## Finding a target Debye temperature among crystals that contain oxygen

Which of 9 crystals that contain oxygen has a Debye temperature of 392.0 K, within 10.0 K? We calculate the Debye temperature one candidate at a time with SevenNet-l3i5 in SevenNet.

For each candidate, the mean atomic mass is already known:

<table>
<tr><th>candidate</th><th>structure</th><th>mean atomic mass (u)</th></tr>
<tr><td>ZnCdCu2O4</td><td>P4/mmm</td><td>46.1</td></tr>
<tr><td>CaLaAlO4</td><td>I4mm</td><td>38.6</td></tr>
<tr><td>Zn3CuO4</td><td>Cm</td><td>40.5</td></tr>
<tr><td>LaTi2BiO6</td><td>P4/mmm</td><td>54.0</td></tr>
<tr><td>LiAu3O2</td><td>R-3m</td><td>105.0</td></tr>
<tr><td>Li4SnS3O</td><td>Cmc2_1</td><td>28.7</td></tr>
<tr><td>LuAlGa2O6</td><td>R3</td><td>43.7</td></tr>
<tr><td>CaZrO3</td><td>Imma</td><td>35.9</td></tr>
<tr><td>Mg2ZrTiO6</td><td>P4/mmm</td><td>28.4</td></tr>
</table>

Earlier results for crystals that contain oxygen show that those with a higher mean atomic mass mostly have a lower Debye temperature. We use this to guide the choice.

First we compute LuAlGa2O6 and find a Debye temperature of 500.8 K. That is too high, so we take a crystal with a higher mean atomic mass: LaTi2BiO6, with 54.0 u. It gives 352.2 K. A straight line through the last two results places the target at a mean atomic mass of about 51.2 u. Among the remaining candidates, ZnCdCu2O4 comes nearest, with 46.1 u, and gives 393.5 K. That matches the target 392.0 K within the tolerance, and the search stops at this crystal after three runs.